At what biaxial strain in the (0001) plane is the mean nearest-neighbour distance of SiC (P6_3mc) equal to 1.8490 Å, within 0.0020 Å? We settle this with Tersoff calculations in LAMMPS. In this set of calculations, runs are possible at -2.4, -1.6, -0.8 and 0 % and nowhere in between.

At 0 %, the first result is 1.8711 Å.

We are too high at the moment. Recall that stretching a crystal usually moves its atoms apart. Following that, we try -1.6 % next, which gives 1.8489 Å.

That meets the target, so we stop after two runs.